### Target density of states near the Fermi level among crystals that contain ruthenium

Task: find which of 14 crystals that contain ruthenium has a density of states near the Fermi level of 0.97 states/eV per atom, within 0.03 states/eV per atom. The density of states near the Fermi level is calculated for one candidate at a time with r2SCAN in GPAW. From earlier calculations, the candidates have the following values of mean nearest-neighbour distance:

| candidate | structure | mean nearest-neighbour distance (Å) |
|---|---|---|
| NiRuGe4 | R-3m | 2.471 |
| RuMo | P-3m1 | 2.681 |
| Al6CuRu2 | C2/m | 2.580 |
| Ru3SiGe4 | P3m1 | 2.422 |
| CuRu2Sn | Heusler | 2.674 |
| RuSi | NiAs type | 2.426 |
| ZrPtRuSi2 | I-4m2 | 2.484 |
| La2TiRuO6 | P4/mmm | 2.103 |
| HfNiRu2Si4 | Pm | 2.362 |
| NiRu2 | CdI2 type | 2.603 |
| IrRuSi2 | P4/mmm | 2.555 |
| NbCo2Ru | P4/mmm | 2.619 |
| Na4PtRuSb4 | C2/m | 2.838 |
| PtRu7 | P-6m2 | 2.632 |

The choice is guided by earlier results for crystals that contain ruthenium: a larger mean nearest-neighbour distance there mostly comes with a higher density of states near the Fermi level.

First, PtRu7 is calculated. Its density of states near the Fermi level is 0.84 states/eV per atom. Too low. A candidate with a larger mean nearest-neighbour distance is next, RuMo (2.681 Å), which gives 0.99 states/eV per atom. The crystal therefore meets the target 0.97 states/eV per atom, which completes the search.